In this part we want to find the pressure at which the lattice parameter c of TaNbP2 (Cm) reaches 6.633 Å, within 0.005 Å. To answer this we ran calculations with PBE in VASP. The runs were limited to 0, 3, 6 and 12 GPa, so no other settings were available to us.

The run at 0 GPa comes out at 6.690 Å. Our current value is too high. From physics we expect that pressure usually shortens the lattice parameters. Following that, we chose 6 GPa, and it gave 6.636 Å. This is close enough to 6.633 Å, and we are done after two runs.